**A target basal-plane phonon-limited resistivity at 300 K among crystals that contain carbon**

The aim is to find, among 11 crystals that contain carbon, a crystal whose basal-plane phonon-limited resistivity at 300 K comes to 30.31 μΩ cm within 1.00 μΩ cm. The basal-plane phonon-limited resistivity at 300 K of one candidate at a time is calculated with PBEsol in the unnamed plane-wave code. Earlier calculations give the Drude plasma energy of each candidate, and these values are listed in the following table.

```
candidate  structure  Drude plasma energy (eV)
Ti2VC3         P-3m1                     4.117
Y2C             R-3m                     2.615
HfTa2C3        P-3m1                     6.205
LaNi2B2C      I4/mmm                     4.679
HfTaVC2          R3m                     2.648
Zr2HfCN2       P-3m1                     6.807
VWPC             R3m                     4.095
ZrNb2C3        P-3m1                     5.512
Hf2CN           R-3m                     6.878
NbVBC           P3m1                     5.999
Mo2GeC         P-6m2                     4.117
```

Earlier results for crystals that contain carbon show that those with a higher Drude plasma energy mostly have a lower basal-plane phonon-limited resistivity at 300 K, and this guided the choice of candidates.

Calculating VWPC first yields a basal-plane phonon-limited resistivity at 300 K of 34.94 μΩ cm.

That result is too high, so the next candidate is a crystal with a higher Drude plasma energy: LaNi2B2C, whose Drude plasma energy is 4.679 eV. It gives 12.75 μΩ cm.

That result is too low, so the next candidate is a crystal with a lower Drude plasma energy: Ti2VC3, whose Drude plasma energy is 4.117 eV. It gives 29.85 μΩ cm.

With this the search ended, since this crystal meets the target of 30.31 μΩ cm, after three runs in total.